Calculations in GPAW with WC are used here. They should find the biaxial strain in its plane at which TiSnS4 (single layer) reaches a mean nearest-neighbour distance of 2.452 Å, within 0.002 Å. The choice of settings is fixed. Calculations can be done at -2.4, -1.2, 0, +1.2 and +2.4 %, and at no other values.

We start at 0 %. The result is 2.460 Å. Here the result is too high. It is known that stretching a crystal usually moves its atoms apart. Following this, we try -1.2 %. It yields 2.452 Å. Close enough. The target of 2.452 Å is reached, and the search ends after two runs.